Among 16 crystals of two elements, we seek one whose mean nearest-neighbour distance equals 1.845 Å within 0.050 Å, evaluating the candidates one after another with optB88-vdW in CP2K 2026.2. The candidates and their known mean atomic mass are listed below.

| candidate | structure | mean atomic mass (u) |
|---|---|---|
| TiO2 | P6_222 | 27 |
| NbIr | P4/mmm | 143 |
| KBr | rock salt | 60 |
| InSe | R3m | 97 |
| CeO2 | fluorite | 57 |
| Ta5Nb | R-3m | 166 |
| TeO2 | P4_12_12 | 53 |
| NbP | WC type | 62 |
| W3Mo4 | R-3m | 134 |
| MoN | P6_3mc | 55 |
| Ge3Sb4 | Fd-3m | 101 |
| NbB2 | P6/mmm | 38 |
| Si5Ge | P3m1 | 36 |
| InAu | CsCl type | 156 |
| FeN | zinc blende | 35 |
| GaTe | R3m | 99 |

Earlier results for crystals of two elements show that those with a higher mean atomic mass mostly have a larger mean nearest-neighbour distance, and this guided the choice of candidates.

The search starts with NbIr, for which the mean nearest-neighbour distance is 2.821 Å. The value exceeds the target, so the next candidate has a lower mean atomic mass. This is NbB2, with 38 u, and it gives 2.016 Å. The result is above the target, so TiO2, with a lower mean atomic mass of 27 u, is calculated next and gives 1.819 Å. Since this result lies within the tolerance, the crystal is the one sought, and no further candidates were needed.